Among 11 crystals of three elements, a crystal with a density of 10.0 g/cm³, within 0.2 g/cm³, is sought. Each density comes from an r2SCAN+rVV10 calculation in VASP, done one candidate after another. The mean atomic mass of each candidate is already known and is listed below.

| candidate | mean atomic mass (u) |
|---|---|
| ZrNi4Cu (F-43m) | 64.92 |
| ScSbSe3 (R3m) | 80.73 |
| InAuSn (half-Heusler) | 143.50 |
| HfPtS4 (P3m1) | 83.64 |
| LiPd2Sn (Heusler) | 84.62 |
| Sc3InN4 (Cmmm) | 38.21 |
| ScB2N3 (Fmm2) | 18.10 |
| WMoO4 (P-6m2) | 57.30 |
| MoTeSe (R3m) | 100.84 |
| TiPtGe (half-Heusler) | 105.19 |
| InBN2 (Cmm2) | 38.41 |

For crystals of three elements, earlier results indicate that the density is mostly higher where the mean atomic mass is higher, which informs the choice of candidate.

1. The first candidate is Sc3InN4, with a density of 5.4 g/cm³.
2. Too low. Next comes TiPtGe, whose mean atomic mass is higher at 105.19 u, and it gives 10.0 g/cm³.

At 10.0 g/cm³, TiPtGe meets the target. In total, two runs were made.